For Na4TeO5 (P-1), the biaxial strain in the (001) plane is varied until the band gap reaches 2.068 eV within 0.007 eV. Each run is a PBEsol calculation in GPAW 26.7.0. No values are stored for settings other than 0, +1.2, +2.4 and +3.6 %.

At 0 %, the starting run gives 2.112 eV. With the first run at an extreme setting and a result above the target, there is no room to go further out. The search continues with +2.4 % and obtains 2.023 eV. Following a straight line through the last two points, the target should be reached near +1.2 %. At +1.2 %, the closest available setting, the result is 2.067 eV. Since this lies within the tolerance of the target, no further runs are needed.